Which biaxial strain in its plane gives PtO2 (single layer) an electron affinity of 5.186 eV, within 0.010 eV, is the question here, and calculations with PBEsol in VASP settle it. We restrict the runs to -1.6, -0.8, 0, +0.8 and +1.6 %, and no intermediate settings are computed.

A first run at 0 % returns 5.233 eV. We need a second point to find the direction, as the result is too high. At -1.6 %, the calculation yields 5.133 eV.

The two most recent runs define a straight line that meets the target at about -0.75 %. The run at -0.8 %, the nearest available setting, gives 5.182 eV. The search ends at -0.8 %, where 5.182 eV meets the target after three runs.

The table below lists every run described above, in the order in which it was made.

```
strain (%)  electron affinity (eV)
0                            5.233
-1.6                         5.133
-0.8                         5.182
```